# Locating a target mean nearest-neighbour distance for ZrNbPb2O6 (P4/mmm) by scanning the biaxial strain in the (001) plane

The target is a mean nearest-neighbour distance of 2.228 Å (within 0.001 Å) for ZrNbPb2O6 (P4/mmm). Calculations with CHGNet 0.3.0 in the chgnet package locate the required biaxial strain in the (001) plane. Within this study, simulations are restricted to -1, 0, +1 and +2 %.

The first run, at +2 %, gives 2.236 Å.

At this stage the result is too high. It is known that stretching a crystal usually moves its atoms apart. The search therefore moves to +1 %, which yields 2.229 Å. This value is within the tolerance, and the search stops here after two runs.